Among 11 films that contain tungsten, we look for one with a density of states near the Fermi level of 0.493 states/eV per atom within 0.030 states/eV per atom. r2SCAN calculations in the unnamed code handle one candidate after the other. The table below shows the mean nearest-neighbour distance of each candidate, as found in earlier calculations.

| candidate | crystal structure | film | mean nearest-neighbour distance (Å) |
|---|---|---|---|
| WB3(10-10) | R-3m | 4.5 Å | 1.79 |
| W3Mo(010) | Cmmm | 9.0 Å | 2.67 |
| Ir3W(10-11) | P6_3/mmc | 12.9 Å | 2.65 |
| HfWN2(11-20) | P-6m2 | 8.8 Å | 2.12 |
| TaW3Mo(010) | Fmm2 | 9.0 Å | 2.70 |
| WMo5(100) | P2/m | 5.4 Å | 2.52 |
| NbWMo(001) | – | 10 Å, Mo at the surface | 2.71 |
| W2B(101) | I4/mcm | 7.2 Å | 2.28 |
| WGe(001) | P2_13 | 12.5 Å | 2.51 |
| W2Si3Ge(010) | Amm2 | 6.9 Å | 2.52 |
| W2MoSi5Ge(010) | Cm | 6.8 Å | 2.54 |

Among films that contain tungsten, a larger mean nearest-neighbour distance mostly goes with a higher density of states near the Fermi level, according to earlier results. The search uses this to pick candidates.

1. First, we calculate NbWMo(001) and obtain 1.442 states/eV per atom.
2. The result exceeds the target. We pick WB3(10-10), with a smaller mean nearest-neighbour distance of 1.79 Å, and obtain 0.340 states/eV per atom.
3. To raise the value, the next candidate is W2B(101), with a larger mean nearest-neighbour distance of 2.28 Å. It gives 0.498 states/eV per atom.

The result falls within the tolerance of the target, so this crystal is the one sought, found after three runs.